I sought the pressure at which the volume per atom of PdTe2 (CdI2 type) reaches 23.4 Å³ within 0.1 Å³, using PBEsol calculations in GPAW. Calculations can be carried out only at the following settings: 0, 1, 2 and 3 GPa.

The first run, at 0 GPa, gave 23.7 Å³. It is known that pressure lowers the volume per atom. As my value so far was too high, I moved to 2 GPa, where the calculation gave 23.1 Å³. The last two runs, joined by a straight line, point to about 1.0 GPa. At 1 GPa, the closest available setting, I obtained 23.4 Å³. This is close enough to 23.4 Å³ to fall within the tolerance, so no further runs were needed.

The table below lists all the runs described above in the order in which I carried them out.

\begin{tabular}{lr}
\hline
pressure (GPa) & volume per atom (Å³) \\
\hline
0 & 23.7 \\
2 & 23.1 \\
1 & 23.4 \\
\hline
\end{tabular}